Using PBEsol in GPAW, we search for the strain along [001] under uniaxial stress that gives ZnCo2S4 (spinel) a volume per atom of 15.40 Å³, within 0.01 Å³. The choice is limited to 0, +1, +2 and +3 %, because runs were possible only at these settings.

We start at 0 %, which gives 15.29 Å³. Up to this point the value was too low. It is known that stretching a crystal usually gives it more volume, so the search moved to +2 % and obtained 15.40 Å³. This meets the target within the tolerance, which ended the search.